We ask at which biaxial strain in the (001) plane the band gap of Li4AlGa3O8 (P1) reaches 3.58 eV, within 0.01 eV, and answer with PBEsol calculations in CP2K. The crystal structures stem from an earlier r2SCAN relaxation. Runs are available at -2.4, -1.2, 0, +1.2 and +2.4 % and at no other setting.

The first run, at +2.4 %, gives 3.46 eV.
Because the first run sits at an extreme setting and falls short of the target, every remaining candidate lies on one side of it. The next run uses 0 % and yields 3.58 eV.
The result lies within the tolerance, which ends the search after two runs.